At which share of Cl replaced by Br does the band gap of CsGeCl3 (R3m) come to 1.515 eV, within 0.040 eV? This is answered with calculations in VASP, using r2SCAN. Runs can be carried out at 0, 33.3, 66.7 and 100 % and at no other settings.

The search starts at 0 %. The result is 2.316 eV. With the starting setting at the edge of what is available and its result above the target, the search can only proceed in one direction. It moves to 66.7 %, where the calculation returns 1.623 eV. The change was in the right direction. It was too small. A run further on, at 100 %, gives 1.506 eV. This is within the tolerance of the target. The search stops here.